We search 11 crystals of space group P2_1/m for a volume per atom of 11.7 Å³, within 0.8 Å³, calculating one candidate after another with PBE in the unnamed plane-wave code. Here is the mean atomic mass of every candidate, which we know beforehand.

| candidate | mean atomic mass (u) |
|---|---|
| H | 1 |
| SnPbO2 | 89 |
| TiRu4 | 90 |
| Cu | 64 |
| HfO2 | 70 |
| Mo2Se5 | 84 |
| BN | 12 |
| Ba | 137 |
| Ge2Sb2Se | 94 |
| AlRu4 | 86 |
| Mg | 24 |

We can use what is known for crystals of space group P2_1/m. In earlier results, those with a higher mean atomic mass mostly had a larger volume per atom, so that is how we pick.

We start with TiRu4: 14.2 Å³. Too high. We move to a lower mean atomic mass and take Mo2Se5, with 84 u, which gives 25.4 Å³. Against the rule of thumb, Mo2Se5 landed further from the target. The mean atomic mass clearly is not the whole story, so we keep going. Since that is too high, we choose HfO2, with a lower mean atomic mass of 70 u, and obtain 11.9 Å³. This is the crystal we were after, found after three runs.